The volume per atom of Ge2SnAs (Pmm2) should come to 20.3 Å³, within 0.1 Å³. Runs with PET-OMAD-S in UPET 0.3.1 search for the pressure that gives it. The only available settings are 0, 2, 4 and 8 GPa.

A first run at 0 GPa yields 20.9 Å³. The current result is too high. This points to 2 GPa, because pressure lowers the volume per atom, and the run at 2 GPa gives 20.3 Å³. The result is within tolerance, which ends the search after two runs.